**The band gap of Si3Ge2SnN8 (C2/m) as a function of the strain along [100] under uniaxial stress**

Using the unnamed code with PBEsol, runs at several settings were made to find the strain along [100] under uniaxial stress at which the band gap of Si3Ge2SnN8 (C2/m) is 1.17 eV, within 0.02 eV. Only the settings 0, +1.2, +2.4 and +3.6 % were available for the runs.

At 0 %, the first calculation gives 1.23 eV. Run one used an end setting and came out too high. That leaves settings on one side only. Next is +2.4 %, which gives 1.03 eV. According to a straight line through the last two points, the target lies at about +0.7 %. The nearest setting that can be used is +1.2 %, which gives 1.13 eV. Neither 0 % nor +1.2 % meets the tolerance, although the target of 1.17 eV lies between their results and the two settings are neighbours. The closest result is 1.13 eV, from +1.2 %. Drawing a straight line between both results gives about +0.7 % for the target.

Every run described in this section appears in the table below, ordered from first to last.

| strain (%) | band gap (eV) |
|---|---|
| 0 | 1.23 |
| 2.4 | 1.03 |
| 1.2 | 1.13 |